Using PBE in CP2K 2026.2, we calculate the effective hole mass of 11 crystals of space group Cm one at a time until one reaches 0.32 mₑ, within 0.05 mₑ. The crystal structures entering these calculations had been relaxed with r2SCAN+D3(BJ) in a prior step. The band gap of every candidate is already known from earlier calculations and is collected below.

```
candidate	band gap (eV)
Hf3Se5S	0.69
MgSn5O6	0.70
NaHf2HO5	3.01
WMoS4	0.97
W3SeS5	1.02
PtSn2Se5S	0.93
WMo3Se2S6	0.81
HfSeS	0.78
WMo2Se3S3	0.95
W2MoS6	1.01
NaZr2HO5	2.79
```

Earlier results for crystals of space group Cm show that those with a larger band gap mostly have a larger effective hole mass. This trend guides the choice among the candidates. Starting with WMo3Se2S6, we obtain an effective hole mass of 0.80 mₑ. Being above the target, this result leads us to Hf3Se5S, which has a smaller band gap of 0.69 eV. The calculation returns 0.26 mₑ. That falls short of the target, which points to a larger band gap. The next candidate is HfSeS (0.78 eV), and it yields 0.30 mₑ. That crystal meets the target within the tolerance, so the search concludes here, having taken three runs.